## Sheets that contain antimony selected by their ionisation energy

One by one, 14 sheets that contain antimony are calculated with PBE in GPAW 26.7.0, with the goal of finding an ionisation energy of 6.17 eV within 0.05 eV. All calculations start from crystal structures that were first relaxed with PBEsol.

Earlier calculations provide the band gap for all of the candidates, summarised in the table that follows.

```
candidate,band gap (eV)
HgSbSe3,0.6
Sb2Te2Se,0.7
HgSbSeS2,1.1
InSbS3,1.4
In2SbAsTe3Se3,0.5
Bi2Sb4Te9,0.7
In2Sb4Te9,0.2
BiSb3Te2Se4,0.9
Bi3SbTeSe5,0.8
GaSbS3,1.2
Sc2Sb2Te3S3,0.9
HgSbS3,1.3
Sb2Se3,0.8
YSbS3,1.9
```

Earlier results for sheets that contain antimony show that those with a larger band gap mostly have a higher ionisation energy. This trend guides the choice among the candidates.

We begin with Sb2Te2Se, for which the calculation gives 4.74 eV.

That falls short of the target, which points to a larger band gap. The next candidate is YSbS3 (1.9 eV), and it yields 6.16 eV.

The value for YSbS3, 6.16 eV, lies close enough to 6.17 eV, which concludes the search after two runs.